**Solution: tuning the uniaxial stress of VW3S8 (Pmm2) through the strain along [100] under uniaxial stress**

The task is to find the strain along [100] under uniaxial stress that brings the uniaxial stress of VW3S8 (Pmm2) to -2.13 GPa within 0.30 GPa. I use GFN1-xTB in tblite for each run. Runs are only possible at -1.6, -0.8, +0.8 and +1.6 %.

The first run, at +1.6 %, gives 2.51 GPa. -0.8 % is the next setting I try, because the value is too high and more stretching needs more tensile stress. It yields -1.39 GPa. From the last two points, a straight line gives roughly -1.26 %. The closest setting I can use is -1.6 %, and it gives -2.89 GPa. Since -1.6 % and -0.8 % are adjacent settings whose results straddle the target of -2.13 GPa, and both fall outside the tolerance, no setting succeeds. I report -0.8 % as the closest, with -1.39 GPa, and an interpolated estimate of about -1.19 %.